This section searches for the share of Zn replaced by Cd at which MgZn3O4 (Amm2) has a lattice parameter c of 7.85 Å, within 0.02 Å. The runs use r2SCAN in VASP. No values are stored for settings other than 0, 33.3, 66.7 and 100 %.

The first run, at 0 %, gives 7.79 Å.

A first run at the edge of the range gave a value that was too low. Because settings remain on one side only, 33.3 % is tried next. It gives 7.85 Å. That result is close enough to 7.85 Å, and the search stops after two runs.